Tuning the volume per atom of SrCaRu2O6 (I-42m) by biaxial strain in the (110) plane

I want to know at what biaxial strain in the (110) plane the volume per atom of SrCaRu2O6 (I-42m) comes to 11.918 Å³, within 0.030 Å³, and I determine this from SevenNet-l3i5 calculations run in SevenNet 0.13.0. The settings open to me are -2, -1, 0, +1 and +2 %. Nothing in between can be run.

Starting point: 0 %, with a result of 12.179 Å³. Status: the value is too high. From physics, stretching a crystal usually gives it more volume. I therefore ran -1 % next, which returned 12.053 Å³.

The straight line through the last two results meets the target at about -2.1 %. At -2 %, the closest setting, the result is 11.921 Å³. The result is within tolerance of the target, so no further runs are needed. Total: three runs.